Task: find the biaxial strain in the (001) plane at which the in-plane stress of Si2CN4 (Aea2) reaches -2.683 GPa, within 0.700 GPa. Calculations with PW91 in SIESTA. Runs are available only at -2.4, -1.2, +1.2 and +2.4 %.

Run 1, at +1.2 %: 4.043 GPa.
Because more stretching needs more tensile stress, a value that is too high calls for a step toward -2.4 %. Run at -2.4 %: -5.091 GPa.
Estimate by straight line: -1.5 %. Next run at -1.2 %: -2.912 GPa.
That meets the tolerance. No further runs needed.